We search 16 crystals of two elements for an effective electron mass of 0.63 mₑ, within 0.03 mₑ, calculating one candidate at a time with HSE06+D3 in VASP.

The table lists the minimum direct gap of every candidate, taken from earlier calculations.

```
candidate  structure  minimum direct gap (eV)
MoSe2            R3m                    2.038
SnS2       CdI2 type                    2.831
AsCl5           C2/m                    2.316
HgCl          I4/mmm                    4.132
CO2             Cmce                    8.759
CO2             Pnma                    8.440
GaSe             R3m                    1.893
SnS2          P6_3mc                    2.537
SiS2          P2_1/c                    4.530
SiS2       CdI2 type                    2.911
Bi2Te3           R3m                    0.710
Te2C            Pnma                    1.843
CS2         P4_2/mnm                    4.058
SiSe2      CdI2 type                    1.902
HgBr          I4/mmm                    3.576
HgF           I4/mmm                    3.671
```

Previous work on crystals of two elements shows that their minimum direct gaps and effective electron masses mostly increase together, which guides the selection. Starting with HgBr, we obtain an effective electron mass of 0.36 mₑ. Since the value falls short of the target, HgCl follows, with a larger minimum direct gap of 4.132 eV. It yields 0.62 mₑ. With a value this close to the target of 0.63 mₑ, this crystal is the answer, found after two runs.